# Finding the pressure that gives MgZn2O3 (P3m1) a chosen minimum direct gap

Using PBE in Quantum ESPRESSO, we look for the pressure that brings the minimum direct gap of MgZn2O3 (P3m1) to 1.356 eV, within 0.004 eV. You may choose only among 0, 2, 4 and 6 GPa, since no other settings can be run.

The first run, at 0 GPa, gives 1.294 eV.
The first run used a setting at one end of the range, and its value came out too low. Only settings on one side remain, so the next run uses 2 GPa. It gives 1.326 eV.
A linear estimate from the last two runs puts the target near 3.9 GPa. The nearest setting we can use is 4 GPa. It gives 1.356 eV.
This meets the tolerance, and the search finishes.

The following table shows each of the runs described above, in chronological order.

```
pressure (GPa),minimum direct gap (eV)
0,1.294
2,1.326
4,1.356
```